### A screen of crystals that contain scandium for a given band gap

The task is to find a crystal with a band gap of 0.94 eV, within 0.10 eV. There are 13 crystals that contain scandium to choose from. We calculate them one by one with PBE in the unnamed code. Below is the mean nearest-neighbour distance of each candidate, as found in earlier calculations.

| candidate | structure | mean nearest-neighbour distance (Å) |
|---|---|---|
| LuSc7Te | P-6 | 3.0665 |
| Y2Sc3AlIn2N8 | Pmm2 | 2.2575 |
| ScGaN2 | P-4m2 | 2.0273 |
| Sc4Al3Cu | Im-3m | 2.9142 |
| YScInN3 | Imm2 | 2.3076 |
| Sc2AlCu | P4/mmm | 2.8912 |
| ScNb2VB4 | Cm | 2.0924 |
| Sc2GaN3 | Immm | 2.1897 |
| ScAl2InO6 | R3 | 1.9392 |
| Ba2ScTaO6 | P4/mmm | 2.1833 |
| Sc2AlN3 | C2/m | 2.1515 |
| ScF3 | ReO3 type | 2.0315 |
| ScHf2V | Pmm2 | 2.9872 |

Earlier results hold a useful hint for crystals that contain scandium. Those with a larger mean nearest-neighbour distance tend to have a smaller band gap. So the mean nearest-neighbour distance guides the search.

The first candidate is Sc4Al3Cu. Its band gap comes out as 0.00 eV. The value is below the target. Next comes Sc2AlCu, whose mean nearest-neighbour distance is smaller at 2.8912 Å. The result is 0.00 eV. This is too low. So we pick a crystal with a smaller mean nearest-neighbour distance: Y2Sc3AlIn2N8, with 2.2575 Å. It gives 0.93 eV. With this crystal the search is complete.